### Finding a wanted Debye temperature among crystals that contain oxygen

The search covers 9 crystals that contain oxygen, with the goal of a Debye temperature of 183 K to within 20 K. Candidates are calculated one by one with r2SCAN as implemented in VASP. The mean atomic mass of each candidate is already known and is listed in the table below.

| candidate | structure | mean atomic mass (u) |
|---|---|---|
| LaAlO3 | cubic perovskite | 43 |
| HfO2 | Pca2_1 | 70 |
| CuScO2 | R-3m | 35 |
| KTaO3 | R-3 | 54 |
| YScO3 | Pmn2_1 | 36 |
| LuWO4 | Cmmm | 70 |
| BaPbO3 | Imma | 79 |
| SnSiO3 | cubic perovskite | 39 |
| Rb2O | antifluorite | 62 |

The choice is guided by earlier results for crystals that contain oxygen, in which a higher mean atomic mass was mostly accompanied by a lower Debye temperature.

The calculation for CuScO2, the first candidate, gives 459 K.

The result lies above the target, so the search turns to Rb2O, whose mean atomic mass of 62 u is higher. Its calculated value is 183 K.

That result is within the tolerance, so this is the crystal that was sought.